Our task is to locate the thickness of a film with (11-20) faces that brings the mean nearest-neighbour distance of In2SbP (P3m1) to 2.632 Å, within 0.002 Å, by means of PET-OMat-S calculations in UPET. Only the settings 4.4, 8.9, 13.3 and 17.8 Å may be used for runs. Intermediate values are not accessible.

Starting at 17.8 Å, we obtain 2.647 Å. The first run was made at the extreme setting, and the value obtained is too high. Only settings on one side remain, so 8.9 Å is taken next. It gives 2.632 Å. This agrees with the target within the tolerance, and the search concludes.